Finding the strain along the line at right angles to a shortest lattice vector under uniaxial stress that gives ZrHfBr2N2 (single layer) a target film height

The film height of ZrHfBr2N2 (single layer) depends on the strain along the line at right angles to a shortest lattice vector under uniaxial stress, and LDA runs in GPAW are used to find where it reaches 6.409 Å, within 0.004 Å. The workflow accepts 0, +1.5, +3 and +6 % as settings and no others.

The initial run is made at 0 % and gives 6.452 Å. With the first run at an end of the range and its value too high, only one direction is left to explore. The workflow continues with +3 %: 6.407 Å. With this result inside the tolerance, the workflow finishes after two runs.